The effective electron mass of 16 crystals that contain titanium is computed candidate by candidate at the MS2 level in VASP until a value of 0.915 mₑ within 0.040 mₑ is obtained. The crystal structures had been relaxed beforehand with PBEsol. Values of the minimum direct gap from earlier calculations are given below for all candidates.

```
candidate  structure  minimum direct gap (eV)
TiSiSn2O8       P3m1                     3.41
ZrTiSn2O6       I4mm                     2.32
BaSrTi2O6       P4mm                     2.63
Hf3TiO8        P-43m                     3.90
HfTiPb2O6     P4/mmm                     2.34
TiGe2O6           C2                     4.59
Ca2ZrTiO6       P4mm                     3.47
Lu2Ti2O7       Fd-3m                     3.04
Sr2TiPbO6     P4/mmm                     2.00
TiO2          P3_121                     3.86
Yb2Ti2O7       Fd-3m                     3.04
BaCaTi2O6      I-42m                     2.36
Ba2HfTiO6     P4/mmm                     2.77
La2Ti2O7       Fd-3m                     3.33
TiSiC2          P3m1                     1.29
Sr3HfTiO7       I4mm                     2.52
```

Candidates are selected on the basis that, for crystals that contain titanium, earlier results mostly link a larger minimum direct gap with a larger effective electron mass.

The search begins with Sr2TiPbO6, for which an effective electron mass of 0.308 mₑ is calculated.

Since this result is too low, a crystal with a larger minimum direct gap is selected next: Lu2Ti2O7, with 3.04 eV, which gives 0.930 mₑ.

This result is within the tolerance, so this crystal was identified as the one sought.